Setting the pressure so that AlAs (zinc blende) has the required mean nearest-neighbour distance

We seek the pressure at which AlAs (zinc blende) has a mean nearest-neighbour distance of 2.4700 Å (tolerance 0.0020 Å). The mean nearest-neighbour distance is calculated with PET-OMat-S, using UPET 0.3.1. Calculations can only be run at the following settings: 0, 1, 2 and 3 GPa.

Run 1 at 2 GPa: 2.4596 Å. At present the value is too low. It is known that pressure usually brings the atoms closer together, so the search moves to 1 GPa. This gives 2.4706 Å. The result agrees with the target of 2.4700 Å within the tolerance, so no further runs are needed.